A volume per atom of 10.64 Å³, within 0.80 Å³, is the target. The 16 candidates are crystals of the CdI2 type, and each is calculated individually with r2SCAN+rVV10 in VASP 6.6.1.

The table below gives the known mean atomic mass for every candidate.

| candidate | mean atomic mass (u) |
|---|---|
| TiTe2 | 101 |
| HfSe2 | 112 |
| CuRu2 | 89 |
| Te2C | 89 |
| NiSe2 | 72 |
| CrSe2 | 70 |
| PtSe2 | 118 |
| IrTe2 | 149 |
| PdSe2 | 88 |
| NiTe2 | 105 |
| CdI2 | 122 |
| MgI2 | 93 |
| SnS2 | 61 |
| CoBr2 | 73 |
| SnSe2 | 92 |
| PdO2 | 46 |

Among crystals of the CdI2 type, a higher mean atomic mass mostly goes with a larger volume per atom, as earlier results show. The search uses this to choose the next candidate. Beginning with NiTe2, the calculated volume per atom is 22.67 Å³. Since the result is too high, SnS2 is chosen next for its lower mean atomic mass of 61 u. It yields 23.03 Å³. The result for SnS2 runs against the expected trend. Thus the mean atomic mass is not the only factor. Since the result lies above the target, a crystal with a lower mean atomic mass is taken next: PdO2, at 46 u, which gives 11.07 Å³. The target was 10.64 Å³, and this result lies within the tolerance. This crystal is therefore the one that was sought.